### Selecting from films that contain lanthanum by band gap

Calculations with PBEsol in Quantum ESPRESSO 7.5, one candidate at a time, look for a band gap of 4.2 eV within 0.2 eV among 10 films that contain lanthanum.

The mean nearest-neighbour distance of the candidates, from earlier calculations:

| candidate | crystal structure | film | mean nearest-neighbour distance (Å) |
|---|---|---|---|
| LaAgF4(11-20) | R-3m | 8.3 Å | 2.327 |
| LaInPt(10-10) | P-62m | 13.2 Å | 2.874 |
| LaBO3(010) | Pnma | 5.1 Å | 1.552 |
| NaLaTe2(10-10) | R-3m | 6.6 Å | 3.041 |
| LaTaO4(001) | P2_1/c | 3.8 Å | 1.960 |
| LaO(110) | rock salt | 9.0 Å | 2.457 |
| KLaTiO4(100) | P4/nmm | 5.7 Å | 2.085 |
| La2O3(0001) | P-3m1 | 18.1 Å | 2.416 |
| La3YO6(11-20) | P3m1 | 5.8 Å | 2.221 |
| La2AuPt(010) | Amm2 | 5.9 Å | 2.928 |

Among films that contain lanthanum, those with a larger mean nearest-neighbour distance have mostly had a smaller band gap in earlier results, which guides the search. Starting with La2O3(0001): band gap 3.9 eV. Since the target is undershot, the next candidate is LaAgF4(11-20), whose mean nearest-neighbour distance is smaller at 2.327 Å, and it returns 2.5 eV. Against the rule of thumb, the result for LaAgF4(11-20) moved away from the target. Mean nearest-neighbour distance alone does not decide it. Search continues. Since the target is undershot, the next candidate is LaTaO4(001), whose mean nearest-neighbour distance is smaller at 1.960 Å, and it returns 4.3 eV. This crystal is the one looked for, and the search ends here.